The 12 aluminium-doped crystals considered here are calculated one at a time with PBEsol in the unnamed plane-wave code, until one gives a maximum gap near the Fermi level of 0.544 eV within 0.100 eV. The following table gives, for each candidate, the distance to the site's neighbours as found in earlier calculations.

```
candidate   crystal structure                      defect  mean distance to neighbours (Å)
GaCd2AgTe4              I-42m  Al-doped, cell of 32 atoms                             2.63
ScGa2InO6                  R3  Al-doped, cell of 40 atoms                             1.98
ScFeBi2O6                  R3  Al-doped, cell of 40 atoms                             1.96
LaGaO3                   R-3c  Al-doped, cell of 40 atoms                             1.91
Si5GeN8                   I-4  Al-doped, cell of 56 atoms                             1.88
Ga2SeS2                I4_1md  Al-doped, cell of 30 atoms                             2.31
ZnCdSeS                   R3m  Al-doped, cell of 32 atoms                             2.35
TiSiC2                    R3m  Al-doped, cell of 28 atoms                             2.04
CO2                    P3_121  Al-doped, cell of 54 atoms                             1.70
ZrHfGeSnO8                I-4  Al-doped, cell of 48 atoms                             1.84
TiSiN2O                    Cc  Al-doped, cell of 30 atoms                             1.83
InCuO2                   R-3m  Al-doped, cell of 28 atoms                             1.95
```

For aluminium-doped crystals, earlier calculations indicate that the maximum gap near the Fermi level is mostly smaller where the distance to the site's neighbours is larger. The selection of candidates follows this trend. Starting with Al-doped CO2, one obtains 6.122 eV. With the result above the target, Al-doped GaCd2AgTe4 follows, having a distance to the site's neighbours of 2.63 Å, which is larger. Its result is 0.534 eV. With the target of 0.544 eV met within the tolerance, the search ends here, after two runs, with this crystal.